For AgInTe2 (P-4m2), the share of Te replaced by Se is sought that yields a Poisson's ratio of 0.3730, with a tolerance of 0.0008. Answers are obtained from PBEsol calculations carried out with the unnamed plane-wave code. The available runs are restricted to settings of 0, 25, 50, 75 and 100 %.

The search starts at 0 % and returns 0.3614. A result that is too low at the outermost setting leaves only one direction open. The subsequent run therefore used 50 %, for which the value was 0.3708. The change was in the correct direction yet insufficient. Continuing to 75 % yields 0.3748. Although 50 % and 75 % are neighbouring settings whose results enclose the target of 0.3730, both remain outside the tolerance. The search therefore ends without a match. The closest result, 0.3748, belongs to 75 %, and interpolation suggests that the target would be reached at about 64 %.